## Searching crystals that contain molybdenum for a given minimum direct gap

Task: among 13 crystals that contain molybdenum, find one with a minimum direct gap of 1.450 eV, within 0.030 eV. The minimum direct gap is calculated one candidate at a time with LDA in PySCF 2.15.1. The crystal structures were relaxed beforehand with rev-vdW-DF2.

Candidates with their known mean atomic mass:

| candidate | mean atomic mass (u) |
|---|---|
| Mo4Te7Se (P3m1) | 113 |
| W3MoTe8 (Pmm2) | 139 |
| Mo4Te5Se3 (Pm) | 105 |
| WMo3Te5Se3 (P3m1) | 112 |
| WMoTe2Se2 (P3m1) | 115 |
| MoS2 (P6_3/mmc) | 53 |
| WMoSe4 (P-6m2) | 99 |
| MoTeSe (P-6m2) | 101 |
| Mo2SeS3 (Cm) | 61 |
| MoTeSe (P6_3mc) | 101 |
| WMoS4 (P-6m2) | 68 |
| Mo2Se3S (P3m1) | 77 |
| MoTeSe (P-3m1) | 101 |

Among crystals that contain molybdenum, those with a higher mean atomic mass mostly have a smaller minimum direct gap, according to earlier results. The choice follows that.

First up: Mo2Se3S. Result: 1.127 eV. The last result is below the target, so the search moves to a lower mean atomic mass. Mo2SeS3, with 61 u, gives 1.458 eV. Done in two runs: this crystal is the one that was looked for.